Finding the biaxial strain in its plane for a target work function in TiSnSe4 (single layer)

This search concerns TiSnSe4 (single layer) and its work function. The target is 5.90 eV, with a tolerance of 0.01 eV. The setting to vary is the biaxial strain in its plane, and the runs use PBE in VASP 6.6.1. The available settings are limited to 0, +1.2, +2.4 and +4.8 %.

The first setting tried is +2.4 %. The calculation gives 5.97 eV. This value is too high. One run does not show which way to go. A second run is therefore made at +4.8 %. It gives 6.02 eV. A straight line through the two latest runs suggests about -1.0 %. The run is made at 0 %, the closest available setting. It gives 5.81 eV. Between 0 % and +2.4 % the value crosses the target. The next setting, +1.2 %, lies in that range. It yields 5.90 eV. That meets the target of 5.90 eV. No further runs are needed.